Calculations with PBE in FLEUR were run on one candidate at a time to find which of 11 crystals that contain tungsten had a density of states near the Fermi level of 0.8 states/eV per atom, within 0.1 states/eV per atom. The table below gives the known mean atomic mass of each candidate.

| candidate | mean atomic mass (u) |
|---|---|
| TiW (Cmmm) | 115.85 |
| TaWSiC (R3m) | 101.22 |
| TaW (Cmmm) | 182.39 |
| TaWC2 (P4/mmm) | 97.20 |
| NbWMo2 (Heusler) | 117.16 |
| TaWN2 (P3m1) | 98.20 |
| NaCrWS4 (P2/m) | 55.30 |
| WC (NiAs type) | 97.93 |
| NbWC2 (R-3m) | 75.19 |
| WN (I4/mmm) | 98.92 |
| TiWC2 (R-3m) | 63.93 |

Among crystals that contain tungsten, a higher mean atomic mass had mostly gone with a higher density of states near the Fermi level in earlier results, and the choice was guided by this. NbWMo2 was calculated first and gave 0.5 states/eV per atom. The result was below the target, so the next candidate had a higher mean atomic mass. This was TaW (182.39 u), which gave 0.8 states/eV per atom. This crystal was within the tolerance of the target, and the search ended after two runs.